The transverse strain of SiO2 (rutile) as a function of the strain along [100] under uniaxial stress

A search was made for the strain along [100] under uniaxial stress at which the transverse strain of SiO2 (rutile) equals -0.131 % to within 0.030 %, using BKS as implemented in LAMMPS. Only the settings -1, -0.5, +0.5 and +1 % can be examined, as the runs are restricted to these values.

Starting at -1 %, the calculation gives 0.262 %.

Because a crystal that is stretched in one direction usually shrinks across it, a result that is too high points to the side of the range where +0.5 % lies, and the run at that setting gave -0.123 %.

This lies within the tolerance, and the search ended there.